**Ge2TeSe (R3m): reaching a target density by varying the biaxial strain in the (0001) plane**

The task is to find the biaxial strain in the (0001) plane at which Ge2TeSe (R3m) has a density of 6.273 g/cm³. A deviation of 0.009 g/cm³ is allowed. Each run uses PBEsol in VASP. The calculations can be done only at -3, -2, -1 and 0 %.

We begin with 0 %. This gives 6.087 g/cm³. The result so far is too low. We know that stretching a crystal usually lowers its density. So the next run uses −1 %. It gives 6.149 g/cm³. A linear estimate from the last two runs points to about −3.0 %. We take the nearest setting, −3 %. The result is 6.270 g/cm³. This result matches 6.273 g/cm³ within the tolerance. So the search is complete.